We ask what pressure brings the density of K5Br2N (P4/mmm) to 2.51 g/cm³, allowing a deviation of 0.01 g/cm³. The answer is sought through calculations with PBE in VASP. The calculations, however, can be carried out only at the settings 0, 0.5, 1 and 2 GPa, and the answer must therefore be sought among these values.

The first run, at 0 GPa, gives 2.21 g/cm³. It is known that pressure raises the density. With the current value too low, this fixes the side on which the search must continue, and the run with 1 GPa returned 2.38 g/cm³. A linear estimate from the last two results places the target at about 1.76 GPa, so the next run is made at 2 GPa, the closest setting available, and gives 2.51 g/cm³. With this value inside the tolerance, the search comes to an end.